## Locating the strain along [010] under uniaxial stress that gives TiNbSi2Ge2 (C2) a chosen density

Target: a density of 6.443 g/cm³ for TiNbSi2Ge2 (C2), within 0.007 g/cm³. The setting varied is strain along [010] under uniaxial stress, and each run uses PET-OMAD-S in UPET 0.3.1. Calculations are restricted to -2.4, -1.6, -0.8 and 0 %, with no values in between.

Starting at 0 % gives 6.353 g/cm³. −1.6 % is chosen next because the value is too low and stretching a crystal usually lowers its density. It gives 6.429 g/cm³. Not yet far enough, so the search continues to −2.4 %, which gives 6.466 g/cm³. Neither −2.4 % nor −1.6 %, adjacent among the available settings, lands within the tolerance of the target value, though 6.443 g/cm³ lies between their results. Closest: −1.6 %, giving 6.429 g/cm³. Interpolating linearly gives roughly −1.90 %.